## Biaxial strain in the (001) plane as a control parameter for the density of KGdCr2O6 (P4/mmm)

This section describes a search for the biaxial strain in the (001) plane that brings the density of KGdCr2O6 (P4/mmm) to 5.97 g/cm³, with a tolerance of 0.01 g/cm³. All runs use PET-OMat-S in UPET. Only the settings -4.5, -3, -1.5 and 0 % are available for runs.

Starting at 0 %, the first result is 5.77 g/cm³. The next setting is -3 %, since the value so far is too low and stretching a crystal usually lowers its density. The run with -3 % returns 5.97 g/cm³. With this result inside the tolerance, the search is complete after two runs.